We need the biaxial strain in the (0001) plane that brings the strain normal to the plane of AlGaO3 (R3m) to 1.3 %, within 0.2 %. Runs are made with PET-OMat-S+D3(BJ) in UPET 0.3.1. We can run at -1, -0.5, +0.5 and +1 % and at no other setting.

Run 1 at +0.5 % gives −1.2 %.
The last result was too low. The next step follows because a crystal that is stretched in a plane usually gets thinner across it. It is −1 %, which gives 1.4 %.
This falls within the tolerance, and the search is done.
Between the runs, the interpolated setting for 1.3 % is about −0.942 %.